Calculations with PBE+D3(BJ) in GPAW are made for one candidate after another, to find which of 13 sheets that contain antimony has an interlayer binding energy of 0.268 J/m² within 0.008 J/m².

From earlier calculations, the candidates have the following values of layer spacing.

| candidate | form | layer spacing (Å) |
|---|---|---|
| BiSbSe3 | turned 180°, Se over Sb | 9.622 |
| Sb2Te2Se | turned 180°, Se over Te | 10.898 |
| ScGeSbSe4 | turned 180°, Se over Se | 13.382 |
| SnSb2Te2Se2 | parallel, Te over Te | 14.345 |
| ScSbTe2Se | turned 180°, Te over Se | 9.945 |
| ScSbTeSe2 | parallel, Te over Se | 10.393 |
| BiSbTe2S | turned 180°, Te over S | 9.884 |
| InSbTeSe2 | parallel, Te over a deeper Se | 9.507 |
| BiSbTe3 | turned 180°, Te over Te | 11.258 |
| Sb2TeSe2 | turned 180°, Se over Sb | 9.734 |
| SbAsTeSe2 | turned 180°, Se over Se | 10.441 |
| BiSbTe2Se | parallel, Te over Se | 9.896 |
| GaSbSe2S | parallel, Se over Se | 9.069 |

The choice is guided by earlier results for sheets that contain antimony: in these, a larger layer spacing mostly accompanies a lower interlayer binding energy. For the first candidate, BiSbSe3, the interlayer binding energy is found to be 0.382 J/m². As the value is above the target, BiSbTe3 is tried next, having a larger layer spacing (11.258 Å). It yields 0.230 J/m². Drawing a straight line through the two latest results gives a layer spacing of about 10.849 Å. Sb2Te2Se, with 10.898 Å, is closest among those left and yields 0.235 J/m². Since the result is too low, ScSbTeSe2 is chosen next for its smaller layer spacing of 10.393 Å. The result is 0.267 J/m². The crystal therefore meets the requirement, and the search stops after four runs.